## Which of the films that contain indium has the wanted band gap?

Among 12 films that contain indium, one with a band gap of 0.433 eV, within 0.060 eV, is wanted. The calculations are done with PBE in the unnamed plane-wave code, candidate by candidate. Earlier calculations give the mean nearest-neighbour distance for every candidate, as shown in the following table.

\begin{tabular}{lrrr}
\hline
candidate & crystal structure & film & mean nearest-neighbour distance (Å) \\
\hline
InCuO2(11-20) & P6\_3/mmc & 8.4 Å & 1.915 \\
YAl6In2N9(11-20) & – & 10 Å, Y at the surface & 1.914 \\
GaInSbAs(11-20) & R3m & 8.8 Å & 2.604 \\
In2AsP(110) & I-42d & 12.9 Å & 2.590 \\
ScAlIn2N4(010) & Cm & 5.2 Å & 1.965 \\
In4AuPt(11-20) & R-3m & 9.3 Å & 2.787 \\
AlInP2(11-20) & R3m & 8.1 Å & 2.405 \\
AlIn6(110) & C2/m & 9.6 Å & 2.979 \\
InSb(110) & zinc blende & 14.1 Å & 2.860 \\
In4SbAs3(11-20) & P3m1 & 11.1 Å & 2.683 \\
MgIn3(100) & I4/mmm & 11.5 Å & 3.252 \\
Al3InSb2P2(010) & Cm & 8.4 Å & 2.465 \\
\hline
\end{tabular}

The choice of candidate is guided by earlier results for films that contain indium, in which a larger mean nearest-neighbour distance mostly came with a smaller band gap. We begin with In2AsP(110). Its band gap comes out as 0.731 eV. The value lies above the target. We therefore choose a crystal with a larger mean nearest-neighbour distance, namely InSb(110) (2.860 Å), which gives 0.409 eV. This crystal is the one we were looking for, so the search ends after two runs.